## Screening films with (100) faces that contain sulfur for a target ionisation energy

Of 12 films with (100) faces that contain sulfur, the aim was to identify one with an ionisation energy of 5.656 eV, to within 0.070 eV. The ionisation energy was obtained with PBEsol in Quantum ESPRESSO, candidate by candidate.

Values of the mean nearest-neighbour distance for all candidates came from earlier calculations and are shown below.

| candidate | crystal structure | film | mean nearest-neighbour distance (Å) |
|---|---|---|---|
| Ta3P3S2O13(100) | – | 10 Å, S at the surface | 1.68 |
| Cd5TeSe2S2(100) | I-4m2 | 8.6 Å | 2.55 |
| Pb3Se2S(100) | Immm | 4.3 Å | 2.75 |
| ZnCd2SeS2(100) | I-4m2 | 4.1 Å | 2.37 |
| PbS2(100) | I4/mcm | 12.1 Å | 2.37 |
| BaZrS3(100) | Pnma | 7.1 Å | 2.55 |
| Pb4TeSeS2(100) | C2/m | 14.0 Å | 2.83 |
| VBS4(100) | I-4 | 10.1 Å | 1.94 |
| Zn3SeS2(100) | Imm2 | 9.6 Å | 2.30 |
| CaSO4(100) | Cmcm | 3.5 Å | 1.63 |
| Rb2S3(100) | Cmc2_1 | 3.7 Å | 2.49 |
| La3Ga3S2O7(100) | – | 8 Å, S at the surface | 2.08 |

In selecting candidates, I relied on the trend found earlier for films with (100) faces that contain sulfur: those with a larger mean nearest-neighbour distance mostly showed a lower ionisation energy.

The search began with La3Ga3S2O7(100), which gave 6.495 eV. Since the result was too high, the next candidate was chosen with a larger mean nearest-neighbour distance. This was Rb2S3(100) (2.49 Å), which gave 4.554 eV. A straight line through the last two results placed the target at a mean nearest-neighbour distance of about 2.26 Å. Of the remaining candidates, Zn3SeS2(100) came nearest, with 2.30 Å, and gave 5.881 eV. The result was too high. A candidate with a larger mean nearest-neighbour distance was therefore chosen, ZnCd2SeS2(100) at 2.37 Å, and it gave 5.625 eV. With this result the crystal being looked for had been found, after four runs.